# Screening crystals that contain tungsten by maximum zone-centre phonon frequency without LO shift

Target: maximum zone-centre phonon frequency without LO shift of 323.92 cm⁻¹ ± 20.00 cm⁻¹ among 8 crystals that contain tungsten. Candidates are calculated one by one with PET-OMAD-S in UPET 0.3.1. Each candidate's mean atomic mass is known in advance, as follows:

```
candidate  structure  mean atomic mass (u)
ZrTaWSi6          P2                    69
Al5AuW2       P4/mmm                    87
CsW2N6         Fd-3m                    65
AlNi2W       Heusler                    82
VWSi3Ge         Amm2                    65
Li2WGeO6         R-3                    37
Hf2W2PbS6     P4/mmm                   102
WMo2          I4/mmm                   125
```

Among crystals that contain tungsten, a higher mean atomic mass has mostly gone with a lower maximum zone-centre phonon frequency without LO shift in earlier results. The search uses this to pick candidates. VWSi3Ge is calculated first and gives 407.00 cm⁻¹. The result is too high. Moving to a higher mean atomic mass, AlNi2W at 82 u gives 302.72 cm⁻¹. Too low. ZrTaWSi6, whose mean atomic mass is 69 u, is lower in mean atomic mass and gives 396.70 cm⁻¹. Outcome of the search: no match. By the guiding rule and the data, the wanted mean atomic mass lies between 69 u and 82 u, and no untried candidate has a value between these two. Runs made: three runs. Closest value: 302.72 cm⁻¹, for AlNi2W.